Searching crystals of space group Cmc2_1 for a given minimum direct gap

The task is to pick, from 9 crystals of space group Cmc2_1, a crystal whose minimum direct gap is 1.84 eV, within 0.10 eV. The minimum direct gap is computed with LDA in GPAW, one candidate after another. All structures used here come from an earlier relaxation with r2SCAN. The mean atomic mass is already known for every candidate, as listed below.

| candidate | mean atomic mass (u) |
|---|---|
| Cs2Te3 | 129.7 |
| RbKS3 | 44.1 |
| Ga4CO4 | 39.4 |
| Zn2CdTe3 | 104.3 |
| Zn2CdSe3 | 80.0 |
| RbKTe3 | 101.5 |
| Li2SiO3 | 15.0 |
| Pb3IF5 | 93.7 |
| AuSi2N3 | 49.2 |

Among crystals of space group Cmc2_1, the earlier results show a trend: a higher mean atomic mass mostly comes with a smaller minimum direct gap. This tells us where to look.

Starting with Zn2CdSe3, the calculated minimum direct gap is 0.81 eV. Since the result is too low, I moved to a crystal with a lower mean atomic mass, namely AuSi2N3 (49.2 u), which gives 1.80 eV. With this result the crystal counts as a match for 1.84 eV, and no further candidates need to be checked.